## Finding the pressure at which ScAlN2 (P3m1) has a given lattice parameter a

We want the lattice parameter a of ScAlN2 (P3m1) to be 3.302 Å, within 0.002 Å. The question is which pressure gives this. Calculations with PBE in Quantum ESPRESSO answer it. The allowed settings are 0, 3, 6 and 9 GPa. We cannot run a calculation at any other setting.

The first run is at 0 GPa. It gives 3.341 Å. The value so far is too high. We know that pressure usually shortens the lattice parameters. So the next setting is 6 GPa, on the side this points to. It gives 3.312 Å.

Fit a straight line to the last two points. The target falls at about 8.1 GPa. So the next run is at 9 GPa. It gives 3.303 Å. This meets the target of 3.302 Å within the tolerance. The search took three runs.